We want a crystal with a maximum atomic spin moment of 3.76 μB, within 0.10 μB, from a list of 9 crystals that contain oxygen. Method: r2SCAN+rVV10, program: unnamed code, one candidate per run. Structures come from an earlier relaxation with PBEsol. The table below gives the density of states near the Fermi level of each candidate, taken from earlier calculations.

```
candidate         structure  DOS within 0.2 eV of the Fermi level (states/eV per atom)
CaFeSO               P6_3mc                                                      0.437
BiFeO3                  R3c                                                      0.303
BiFeO3     cubic perovskite                                                      0.390
BaHfFe2O6            P4/mmm                                                      0.471
VO2                P4_2/mnm                                                      0.431
BiFeO3                  R3m                                                      0.354
Sr2CrGeO6             P-3m1                                                      0.426
KLaTaFeO6              P4mm                                                      0.091
TiNbO4                I-4m2                                                      0.433
```

Earlier results for crystals that contain oxygen show that those with a higher density of states near the Fermi level mostly have a smaller maximum atomic spin moment, which helps pick the next candidate. We started with TiNbO4. Its maximum atomic spin moment comes out at 0.37 μB. Too low, so we chose KLaTaFeO6, with a lower density of states near the Fermi level of 0.091 states/eV per atom. It gives 3.77 μB. This one fits 3.76 μB within the tolerance, so the search ends here after two runs.